Strain along [0001] under uniaxial stress and the density of Si4GeC3 (P6_3mc)

Sought here is the strain along [0001] under uniaxial stress at which Si4GeC3 (P6_3mc) attains a density of 3.71 g/cm³, within 0.01 g/cm³, as calculated with PBEsol in GPAW 26.7.0. For this search, the permitted settings are -4.5, -3, -1.5 and 0 % and no others.

A first run at 0 % results in 3.63 g/cm³.

Because stretching a crystal usually lowers its density, a value that is too low calls for a move toward -3 %. The run there gives 3.71 g/cm³. Since the result falls within the tolerance of the target, the search ends.